The question is at which biaxial strain in the (010) plane the band gap of AlGaCd3SnO8 (Cm) reaches 2.05 eV, within 0.02 eV. We answer it with HSE06@PBE calculations in GPAW. The crystal structures were relaxed beforehand with PBE, a different method from the one used here. The available runs are at -2, -1, 0, +1 and +2 % only.

We start at +2 % and get 1.88 eV. The first run used a setting at the end of the range. Its result was too low. Only settings on one side remain. The next run uses +1 %. It gives 1.98 eV.

Fit a straight line to the last two results and the target lands at roughly +0.3 %. At 0 %, the nearest setting, we get 2.06 eV. That is inside the tolerance. No further runs are needed.